# Target lattice parameter b of ZrTi3N4 (C2/m): search over the share of Ti replaced by Hf

The share of Ti replaced by Hf is varied until the lattice parameter b of ZrTi3N4 (C2/m) lies within 0.0070 Å of 3.0752 Å. The lattice parameter b is obtained with MACE-MPA-0 in MACE 0.3.16. Only the settings 0, 33.3, 66.7 and 100 % are available for calculation.

A first calculation at 66.7 % gives 3.1803 Å. The value is too high. The direction is not yet known, so a further run is made at 100 %. It yields 3.2165 Å. The direction was wrong. The run at 33.3 % on the other side gives 3.1350 Å. The last step went the right way but not far enough. The next run, further on at 0 %, gives 3.0731 Å. The target is met within the tolerance. The search ends with this run. An interpolation between the runs gives about 1.1 % for exactly 3.0752 Å.